We look for the strain along [001] under uniaxial stress that brings the mean nearest-neighbour distance of Ti3IrSi4 (Pm) to 2.4774 Å, within 0.0007 Å, calculating each setting with PBEsol in VASP 6.6.1. The settings available for the runs are -3, -2, -1 and 0 %, and no others.

At -2 %, the first result is 2.4817 Å. Too high so far. To learn which way to move, we add a run at 0 %, which gives 2.4727 Å. A linear estimate based on the last two runs gives -1.0 %. Next is -1 %, the closest available setting, with a result of 2.4771 Å. This meets the target of 2.4774 Å within the tolerance. The search is complete.